Strain along [110] under uniaxial stress needed for Al2Ga3Sb2As3 (I-4m2) to reach a target mean nearest-neighbour distance

The objective was a mean nearest-neighbour distance of 2.552 Å (tolerance 0.001 Å) for Al2Ga3Sb2As3 (I-4m2), adjusted through the strain along [110] under uniaxial stress. Runs were done in VASP 6.6.1 with PBE. Runs were possible only at -0.75, 0, +0.75 and +1.5 %.

The first run, at 0 %, gave 2.547 Å.

The last result was too low. The next setting, +0.75 %, was chosen on the side indicated by the fact that stretching a crystal usually moves its atoms apart. It gave 2.550 Å.

The last two runs, joined by a straight line, indicated about +1.25 %. At +1.5 %, the closest available, the result was 2.552 Å.

The result met the target of 2.552 Å within the tolerance, so no further runs were made.